# Finding a target formation energy among crystals that contain cadmium

The task: among 12 crystals that contain cadmium, find one with a formation energy of −0.851 eV/atom, within 0.060 eV/atom. Each candidate is calculated in turn with r2SCAN in VASP 6.6.1. For every candidate, the mean atomic mass is known in advance:

```
candidate,structure,mean atomic mass (u)
In2CdAg5,I4/mmm,110
CdHg2S3,Cmc2_1,102
CdPb3Te4,I4/mmm,156
MgAl3InCdS8,R3m,42
NaCdBO3,C2/c,32
CdPbTe2,P3m1,144
Li2CdSb,Heusler,62
MgZnCd2O4,Pmmm,47
Cd4Te2SeS,Pm,102
Mg3ZnCd2O6,Pm,38
ZnCd5Te3Se3,Cm,104
In2CdS4,spinel,67
```

A rule from earlier results applies to crystals that contain cadmium. Those with a higher mean atomic mass mostly have a higher formation energy. So the mean atomic mass guides the choice.

1. First up: MgZnCd2O4, with a formation energy of −1.637 eV/atom.
2. The value is below the target. Next is CdHg2S3, with a higher mean atomic mass of 102 u. It gives −0.392 eV/atom.
3. Above target, so the search turns to a lower mean atomic mass. In2CdS4 has 67 u and gives −0.811 eV/atom.

That is close enough to −0.851 eV/atom. The search ends after three runs.